Finding a crystal with a wanted work function among films with (11-20) faces that contain copper

The task is to pick from 10 films with (11-20) faces that contain copper the one whose work function is 4.66 eV, to within 0.09 eV. Each candidate in turn is calculated with PBEsol, using GPAW. Each candidate's mean nearest-neighbour distance, taken from earlier calculations:

```
candidate          crystal structure   film  mean nearest-neighbour distance (Å)
CdCuS2(11-20)                   P3m1  3.8 Å                               2.2232
TiAl3Cu(11-20)                  P3m1  4.2 Å                               2.5571
ZnCuS2(11-20)                   P3m1  5.5 Å                               2.2140
SrGaCu2(11-20)                  R-3m  8.5 Å                               2.5773
ZnCuTe2(11-20)                  P3m1  8.3 Å                               2.5100
ZnCuTeS(11-20)                   R3m  5.7 Å                               2.3014
Al3CuAg(11-20)                  P3m1  8.4 Å                               2.5276
ZnCuSe2(11-20)                   R3m  5.8 Å                               2.3404
NiCu(11-20)                     R-3m  6.2 Å                               2.3939
Li4AlCu2Ag(11-20)               R-3m  4.2 Å                               2.5161
```

For films with (11-20) faces that contain copper, earlier results show that a larger mean nearest-neighbour distance mostly goes with a smaller work function. This guides the choice.

The first candidate is CdCuS2(11-20). Its work function comes out as 5.84 eV. The result exceeds the target, so a larger mean nearest-neighbour distance is needed. NiCu(11-20) has 2.3939 Å and gives 4.66 eV. That matches the target of 4.66 eV. The search ends here.